# Screening crystals of space group Pmm2 that contain oxygen by density

Which crystal, of 12 crystals of space group Pmm2 that contain oxygen, reaches a density of 6.3 g/cm³, within 0.2 g/cm³? Candidates are calculated singly with PBE in VASP. Each candidate's mean atomic mass, known beforehand, is given below.

| candidate | mean atomic mass (u) |
|---|---|
| NaLiTa2O6 | 48.78 |
| RbTiSeO | 57.08 |
| ZrHf2SnO8 | 57.91 |
| Li2AgAuPd2O4 | 59.56 |
| TaAlPb2O6 | 71.83 |
| LiNbSO | 36.98 |
| Ta2O5 | 63.13 |
| BaSrHfPbO6 | 70.66 |
| HfTiSn2O6 | 55.98 |
| SiGe3Sn4O16 | 40.70 |
| LiAgSiO3 | 31.82 |
| Ba2Ti2SO5 | 48.24 |

Earlier results for crystals of space group Pmm2 that contain oxygen suggest that a higher mean atomic mass usually comes with a higher density. The search uses this.

1. For LiAgSiO3, the first candidate, the density comes out as 4.0 g/cm³.
2. Too low. Next comes Ba2Ti2SO5, with a higher mean atomic mass of 48.24 u. Result: 5.1 g/cm³.
3. Linear estimate: a mean atomic mass of about 66.15 u. Nearest remaining candidate: Ta2O5, at 63.13 u. Result: 8.2 g/cm³.
4. A straight line through the last two results puts the target at a mean atomic mass of about 54.00 u. HfTiSn2O6 comes nearest among those left, at 55.98 u, and gives 6.6 g/cm³.
5. The last result is too high. A lower mean atomic mass points to NaLiTa2O6 (48.78 u), which gives 6.4 g/cm³.

With 6.4 g/cm³, NaLiTa2O6 meets the target of 6.3 g/cm³.